Below, the biaxial strain in the (111) plane is varied for SiO2 (Fd-3m) until its volume per atom lies within 0.02 Å³ of 17.13 Å³. The calculations were done in UPET with PET-OMAD-S+D3(BJ). Keep in mind that runs exist for -1, -0.5, 0, +0.5 and +1 % only.

At 0 %, the first run gives 17.04 Å³. The value so far is too low. Since stretching a crystal usually gives it more volume, the next run moves to +1 %, which gives 17.25 Å³. A linear estimate from the last two runs puts the target near +0.43 %. We use the closest available setting, +0.5 %, and get 17.14 Å³. The result lies within the tolerance, and no further runs are needed.